The target is a band gap of 2.432 eV for HfSnO4 (Cmmm), with a tolerance of 0.010 eV. We vary the biaxial strain in the (001) plane and compute each setting with LDA in the unnamed plane-wave code. We restrict the calculations to the settings 0, +1, +2 and +3 %, since the setup admits no others.

We begin with a run at +2 %. It gives 2.260 eV. We are below the target and do not yet know the direction, so we probe +1 %. The result is 2.344 eV. A straight line through the two latest runs points to about 0.0 %. The closest available setting, 0 %, returns 2.426 eV. The result meets the target of 2.432 eV within the tolerance, so the search stops here.